**Biaxial strain in the (0001) plane required for a given density of GaInP2 (P3m1)**

The aim is to find the biaxial strain in the (0001) plane at which GaInP2 (P3m1) has a density of 4.052 g/cm³, within 0.020 g/cm³. The density is calculated with GFN1-xTB in tblite 0.8.0. Only the settings -3, -1.5, 0, +1.5 and +3 % are accessible to the calculations.

Starting point: 0 %, with a result of 4.232 g/cm³.

The current value is too high. Since stretching a crystal usually lowers its density, the next run moves to +3 %, which gives 4.053 g/cm³.

That lies within the tolerance, so no further run is needed. Total: two runs.